For Tl3AsS3 (R3m), the pressure is changed until the minimum direct gap is 1.44 eV, within 0.08 eV. All runs are done with HSE06@PBE in GPAW. These calculations start from structures relaxed with a different method, r2SCAN. Only the values 0, 2, 4 and 6 GPa can be sampled in the calculations.

At 0 GPa, the first run gives 1.67 eV.

Run one used the outermost setting, and the value came out too high. The remaining settings are all on one side. The search moved to 2 GPa. This run gave 1.29 eV. None of the available settings fits. The target of 1.44 eV lies between the results of the neighbouring settings 0 GPa and 2 GPa. Neither is close enough. The best is 2 GPa, which gives 1.29 eV. By a straight line, the target would be reached at about 1.2 GPa.